A hunt through crystals that contain tin for a given Debye temperature

Candidate by candidate, PET-OMat-S calculations in UPET 0.3.1 test 10 crystals that contain tin for a Debye temperature within 10.0 K of 477.7 K. The following table gives the known mean atomic mass of each candidate.

```
candidate   structure  mean atomic mass (u)
SiGe3Sn6           Pm                 95.82
Ge3SnSe4         Cmmm                 81.56
V4Ni4Si3Sn      P-43m                 53.46
HfSi5SnC5        P3m1                 41.47
NiAgPdSn         Amm2                 97.92
GeSn         wurtzite                 95.67
MgSnN2           P3m1                 42.76
CoSn           P6/mmm                 88.82
Ge5SnN8            Pm                 42.42
Ag12SnSb3        Fmm2                111.15
```

Earlier data on crystals that contain tin suggest that the mean atomic mass and the Debye temperature move apart: a higher mean atomic mass mostly comes with a lower Debye temperature. The choice of candidates follows this.

CoSn goes first, with a Debye temperature of 346.6 K.

To raise the value, we try V4Ni4Si3Sn, with a mean atomic mass of 53.46 u, which is lower. It returns 472.5 K.

With that, the search finds its crystal and ends.